At which biaxial strain in the (0001) plane does the strain normal to the plane of Ag2BrCl (R-3m) reach -4.56 %, within 0.40 %? This is answered with PBE calculations in VASP. Possible runs are restricted to the settings -3, -1.5, +1.5 and +3 %.

We start at -1.5 % and obtain 2.18 %. So far the result is too high. From physics we know that a crystal that is stretched in a plane usually gets thinner across it. Following that, the next run is at +1.5 %, which gives -2.19 %. A linear estimate through the two latest runs points to about +3.1 %. Taking the nearest setting, +3 %, we obtain -4.36 %. The result falls within the tolerance. No further runs are needed.